OsTcO6 (P4/mmm): the pressure that gives a chosen volume per atom

At which pressure does the volume per atom of OsTcO6 (P4/mmm) reach 12.70 Å³, within 0.04 Å³? Calculations with PBEsol in VASP 6.6.1 answer this. Calculations can be done at 0, 4, 8 and 16 GPa and at no other setting.

At 0 GPa, the first run gives 12.99 Å³. It is known that pressure lowers the volume per atom. With the current value too high, the search continues at 8 GPa, which yields 12.59 Å³. A straight line through the two latest results crosses the target near 5.8 GPa. The closest available setting is 4 GPa, and it yields 12.78 Å³. Since 4 GPa and 8 GPa are neighbours and their results bracket 12.70 Å³ without either falling within the tolerance, the search stops here. Of the two, 4 GPa is closer, at 12.78 Å³, and a straight line between them meets the target at about 5.7 GPa.